Searching crystals of space group P3m1 for a target minimum optical phonon frequency

This section describes a search over 12 crystals of space group P3m1. The target is a minimum optical phonon frequency of 166 cm⁻¹, with a tolerance of 5 cm⁻¹, and each minimum optical phonon frequency is computed with PBEsol in GPAW, one candidate at a time.

We start from results that are already available. Earlier calculations give the following values of mean nearest-neighbour distance for the candidates.

```
candidate   mean nearest-neighbour distance (Å)
Zn3Cd3Se5S                               2.4852
TaWSiC                                   2.2985
SrGaSiH                                  2.1231
Ge2SnTe3                                 2.9084
Al2CS                                    2.0362
SrGaGeH                                  2.1351
TiWC                                     2.1050
ZrSiC2                                   1.9800
SrGaSnH                                  2.1942
CdSnPbTe3                                3.0806
AlNiRu                                   2.5053
MgSiN2                                   1.7878
```

In crystals of space group P3m1, as earlier results show, the minimum optical phonon frequency mostly decreases as the mean nearest-neighbour distance becomes larger. This served as our guide in the search.

We start with Zn3Cd3Se5S, which gives 25 cm⁻¹. Since the value is too low, the next choice is MgSiN2, with a smaller mean nearest-neighbour distance of 1.7878 Å. Its result is 200 cm⁻¹. A straight-line estimate through the latest two results gives a mean nearest-neighbour distance of about 1.9233 Å. Of the candidates not yet calculated, ZrSiC2 lies nearest, at 1.9800 Å, and yields 168 cm⁻¹. This crystal is the one the search was after. Finding it took three runs in total.